For CO2 (rutile), the pressure was sought at which the calculated minimum direct gap equals 11.169 eV within 0.030 eV. All runs used GLLB-SC in GPAW. For every crystal, the structure entering these calculations had first been relaxed with HSE06+D3. Only the settings 0, 1, 2, 3 and 4 GPa were accessible in the calculations.

The first run, at 0 GPa, gives 11.623 eV.

At the outermost setting the value already exceeded the target, which leaves settings on one side only. Of these, 2 GPa is run next, with a result of 11.422 eV.

A straight line through the last two runs reaches the target at about 4.5 GPa. The nearest available setting is 4 GPa, which gives 11.101 eV.

Since the results at 2 GPa and 4 GPa bracket the target, 3 GPa is tried next. It gives 11.269 eV.

No available setting meets the target. Between the neighbouring settings 3 GPa and 4 GPa the results bracket 11.169 eV, but both lie outside the tolerance. Linear interpolation gives about 3.6 GPa for the target, and the closest result is that of 4 GPa, at 11.101 eV.